# Maximum zone-centre phonon frequency without LO shift across crystals that contain silicon: search for a target value

Which of 14 crystals that contain silicon has a maximum zone-centre phonon frequency without LO shift of 584.17 cm⁻¹, within 20.00 cm⁻¹? We calculate the maximum zone-centre phonon frequency without LO shift for one candidate at a time with PBE+D3(BJ) in the unnamed code.

The table below collects the mean nearest-neighbour distance of the candidates from earlier calculations.

| candidate | mean nearest-neighbour distance (Å) |
|---|---|
| SiPbO3 (Cmcm) | 1.960 |
| SiPbSb2 (R3m) | 2.681 |
| SiGeP2 (Cm) | 2.305 |
| TiSiS4 (P-4m2) | 2.216 |
| SiPbN2 (P3m1) | 1.887 |
| SiGe5AsP5 (Cm) | 2.350 |
| HfSiO4 (F-43m) | 1.681 |
| SiGeS4 (P-4m2) | 2.202 |
| SiGeP2 (P3m1) | 2.294 |
| GeSiC2 (P-6m2) | 1.826 |
| SiTe2 (CdI2 type) | 2.711 |
| SiPbS4 (P-4m2) | 2.344 |
| SiC (wurtzite) | 1.880 |
| SiSeS (P3m1) | 2.372 |

The choice follows a trend in earlier results for crystals that contain silicon: where the mean nearest-neighbour distance is larger, the maximum zone-centre phonon frequency without LO shift is mostly lower.

1. The search begins with SiGe5AsP5. Its maximum zone-centre phonon frequency without LO shift comes out at 473.43 cm⁻¹.
2. Since the value is too low, the next choice is TiSiS4, with a smaller mean nearest-neighbour distance of 2.216 Å. The calculation returns 608.96 cm⁻¹.
3. The result lies above the target. We move to a larger mean nearest-neighbour distance and take SiGeP2 (P3m1) (2.294 Å), which yields 522.76 cm⁻¹.

This concludes the search with no crystal found. The data collected so far, together with the rule that steers the search, require mean nearest-neighbour distance between 2.216 Å and 2.294 Å for a crystal at 584.17 cm⁻¹. None of the remaining candidates meets this condition. The closest case is that of TiSiS4, at 608.96 cm⁻¹, and the search stops after three runs.